We look for the pressure that brings the lattice parameter c of ZnSi2GeN4 (I-4) to 8.064 Å, with a tolerance of 0.010 Å, using PBE calculations in CP2K. The set of available settings is limited to 0, 1.5, 3 and 6 GPa.

We start at 0 GPa, which gives 8.163 Å. Our value is too high. It is known that pressure usually shortens the lattice parameters, so the search continues with 3 GPa. This gives 8.095 Å.

We are getting closer but have not yet reached the target. A run further on, at 6 GPa, gives 8.029 Å. Between 3 GPa and 6 GPa the result passes through 8.064 Å, but neither setting gives a value within the tolerance. The nearer one is 3 GPa, with 8.095 Å. On a straight line between the two results, the target would sit at approximately 4.4 GPa.